Dependence of the volume per atom of AgGaS2 (I-42d) on biaxial strain in the (110) plane, with a search for a set value

At which biaxial strain in the (110) plane the volume per atom of AgGaS2 (I-42d) reaches 20.8 Å³, within 0.1 Å³, is determined below by a series of r2SCAN calculations in the unnamed code. The available runs are restricted to the settings -3, -1.5, 0, +1.5 and +3 %.

At 0 %, the first run yields 21.5 Å³.

As the current value is too high and stretching a crystal usually gives it more volume, the search moves to -3 %. The result there is 20.9 Å³.

This meets the target within the tolerance, and the search is concluded.